This search looks for the biaxial strain in the (001) plane that brings the volume per atom of SnO2 (rutile) to 12.23 Å³ within 0.03 Å³. All runs use PET-MAD-S 1.6 in UPET 0.3.1. We can run the calculations at -1.6, -0.8, 0, +0.8 and +1.6 %, and at no other settings.

At −1.6 %, the first result is 11.84 Å³.

Our value at this stage is too low, and stretching a crystal usually gives it more volume. The next setting is therefore −0.8 %, with a result of 11.96 Å³.

Following a linear estimate from the last two results, the target lies near +1.00 %, so the next run is at +0.8 %. It gives 12.21 Å³.

The search is complete after three runs, since the value meets the tolerance.